Progress on finding the shear strain between [11-20] and [1-100] that gives Sc2Al2InN5 (R-3m) the wanted minimum direct gap

Using PBE in VASP 6.6.1, we searched for the shear strain between [11-20] and [1-100] that brings the minimum direct gap of Sc2Al2InN5 (R-3m) to 1.58 eV, with a tolerance of 0.01 eV. The set of settings we were able to run comprises 0, +1.5, +3 and +4.5 % and nothing else.

The search opened with a run at 0 %, which gave 1.71 eV.

Since the first result was too high and had come from a setting at the edge of the range, every remaining candidate lay on a single side of it. The search moved to +1.5 %, and this run gave 1.65 eV.

The last two runs, joined by a straight line, point to about +3.2 %. At +3 %, the nearest setting we could use, the calculation gave 1.58 eV.

That is close enough to the target of 1.58 eV, and no further runs were needed.